# The minimum direct gap of MgGeO3 (P4mm) as we varied the pressure

What we set out to find was the pressure that brought the minimum direct gap of MgGeO3 (P4mm) to 2.35 eV within 0.01 eV, using LDA calculations in FLEUR. We did not relax the structures in these runs. That had been done beforehand with PBE+D3(BJ). Only the settings 0, 0.5, 1 and 1.5 GPa are admissible for the calculations.

The first run, at 1 GPa, gave 2.39 eV.

That was too high, and from one run we could not tell which way to move, so we ran a second one at 0.5 GPa. It gave 2.35 eV.

That landed within the tolerance, which ended the search.